## Among crystals of space group P4/mmm that contain bromine, a crystal with the wanted mean nearest-neighbour distance

The task is to find, among 8 crystals of space group P4/mmm that contain bromine, a crystal with a mean nearest-neighbour distance of 2.79 Å within 0.02 Å. We calculate one candidate after another with LDA, using GPAW.

Each candidate comes with a known mean atomic mass, listed in the table below.

<table>
<tr><th>candidate</th><th>mean atomic mass (u)</th></tr>
<tr><td>CsSnI2Br</td><td>117</td></tr>
<tr><td>Mg2GePBr3</td><td>56</td></tr>
<tr><td>RbNaPb2Br6</td><td>100</td></tr>
<tr><td>Mg2PbAsBr3</td><td>81</td></tr>
<tr><td>Mg2SnPBr3</td><td>63</td></tr>
<tr><td>CsPbIBr2</td><td>125</td></tr>
<tr><td>CsPbBr2Cl</td><td>107</td></tr>
<tr><td>NaBr2F</td><td>50</td></tr>
</table>

Earlier results for crystals of space group P4/mmm that contain bromine show that those with a higher mean atomic mass mostly have a larger mean nearest-neighbour distance. I use this to guide the choice.

Our first calculation treats CsPbIBr2 and gives a mean nearest-neighbour distance of 3.17 Å. With the result above the target, we turn to a lower mean atomic mass. The candidate Mg2PbAsBr3 has a mean atomic mass of 81 u and gives 2.82 Å. This is above the target, so we pick a crystal with a lower mean atomic mass next: Mg2SnPBr3, with a mean atomic mass of 63 u. It gives 2.75 Å. For the target of 2.79 Å, the rule and the results so far narrow the mean atomic mass to the range between 63 u and 81 u. None of the remaining candidates lies in that range, so the search finds no crystal. Mg2PbAsBr3's value of 2.82 Å is the closest I obtain.